The goal is to find the share of Zn replaced by Mg that brings the bulk modulus of KZn4AsO3 (P-6m2) to 47 GPa, with a tolerance of 1 GPa. Each run is a SevenNet-0 calculation in SevenNet. The settings you can choose from are 25, 50, 75 and 100 %, and nothing in between can be run.

We start at 75 % and get 52 GPa.

The value lies above the target, and one run alone does not show the direction. So we also calculate at 25 % and get 59 GPa.

That moved away from the target. We therefore turn around and try 100 %, which gives 47 GPa.

This is within the tolerance, so the search ends here.

The table gives the complete set of runs described above, from first to last.

| share replaced (%) | bulk modulus (GPa) |
|---|---|
| 75 | 52 |
| 25 | 59 |
| 100 | 47 |